The aim here is to find the pressure at which the lattice parameter a of CoMo2 (fluorite) reaches 5.632 Å, within 0.002 Å. Calculations with AM05 in VASP provide the answer. Because runs can only be performed at 0, 1.5, 3, 4.5 and 6 GPa, the question comes down to choosing among these settings.

The search begins at 0 GPa, where the result is 5.655 Å. It is known that pressure usually shortens the lattice parameters. Since the value found so far is too high, the search shifts accordingly to 3 GPa, where the result is 5.631 Å. That falls inside the tolerance, which brings the search to a close.